The question is at which biaxial strain in the (001) plane the strain normal to the plane of HfTi2VO8 (Cm) reaches 2.906 %, within 0.200 %. We answer it with PBE calculations in VASP. We can only run the calculation at a fixed set of settings, namely -3, -1.5, +1.5 and +3 %.

We start at -1.5 % and get 1.306 %. The current value is too low. It is known that a crystal that is stretched in a plane usually gets thinner across it. Following that, the next setting is -3 %, with a result of 2.965 %. Since this is within the tolerance of the target value, there is no need for another run. For exactly 2.906 %, interpolation between the runs gives a setting of about -2.95 %.